The aim was a work function of 3.829 eV for NbAlN2 (R-3m), within 0.020 eV, by adjusting the thickness of a film with (11-20) faces. All runs were LDA calculations in VASP. Bear in mind that the structures were relaxed with a different method, r2SCAN, before these runs. The calculations can only be run at 4.3, 5.8, 7.2 and 8.7 Å.

A first calculation at 8.7 Å came out at 3.784 eV. The first run used a setting at one end of the range, and its result was too low. That leaves only the settings on one side, so I tried 7.2 Å next, which gave 3.832 eV. That falls within the tolerance, so no further runs were needed.